Search over strain along a shortest lattice vector under uniaxial stress for a target band gap of BiSb5Te9 (single layer)

For BiSb5Te9 (single layer), the strain along a shortest lattice vector under uniaxial stress was sought at which the band gap equalled 0.65 eV to within 0.01 eV. The band gap was calculated with PBE using VASP 6.6.1. No settings other than 0, +0.5, +1 and +2 % could be used for the runs.

The initial setting was 0 %, for which 0.67 eV was obtained. Because the opening run sat at an extreme of the range and its result exceeded the target, the search continued from the one side left open. Setting +0.5 % was tried next and yielded 0.65 eV. The run at +0.5 % gave 0.65 eV, which met the target of 0.65 eV, so the search concluded after two runs.